We search 9 crystals of space group R3m for a density of states near the Fermi level of 0.29 states/eV per atom, within 0.02 states/eV per atom, calculating one candidate at a time with revTPSS in VASP. The following table gives each candidate with its volume per atom, taken from earlier calculations.

<table>
<tr><th>candidate</th><th>volume per atom (Å³)</th></tr>
<tr><td>TiVCN</td><td>9.255</td></tr>
<tr><td>TiTaCN</td><td>10.380</td></tr>
<tr><td>HfVSiC</td><td>13.366</td></tr>
<tr><td>TiNbCN</td><td>10.396</td></tr>
<tr><td>Ge2SnPb</td><td>30.572</td></tr>
<tr><td>Ga2SbP</td><td>24.426</td></tr>
<tr><td>HfTiCN</td><td>10.906</td></tr>
<tr><td>In5Sb4P</td><td>33.193</td></tr>
<tr><td>HfWSiC</td><td>14.000</td></tr>
</table>

Earlier results for crystals of space group R3m show that those with a larger volume per atom mostly have a lower density of states near the Fermi level. This trend guides the choice of candidates.

The first candidate is In5Sb4P, with a density of states near the Fermi level of 0.04 states/eV per atom. Being below the target, this calls for a smaller volume per atom. Ga2SbP, at 24.426 Å³, gives 0.03 states/eV per atom. Ga2SbP does not follow the expected trend: its result moved away from the target. Other factors besides the volume per atom matter, and further candidates are calculated. Being below the target, this calls for a smaller volume per atom. HfTiCN, at 10.906 Å³, gives 0.30 states/eV per atom. This crystal meets the target of 0.29 states/eV per atom within the tolerance, and the search stops.